Which strain along [11-20] under uniaxial stress brings the density of Hf3P2S3 (P-62m) to 7.627 g/cm³? We accept anything within 0.006 g/cm³. To find out, we run PBEsol in VASP 6.6.1. Nothing between the listed points is computed. The available settings are 0, +1.2, +2.4 and +3.6 %.

The search begins at 0 %, which gives 7.707 g/cm³. The value came out too high. What we know is that stretching a crystal usually lowers its density. So +2.4 % is the sensible next step. It gives 7.627 g/cm³. This meets the target 7.627 g/cm³ within the tolerance. No more runs are needed.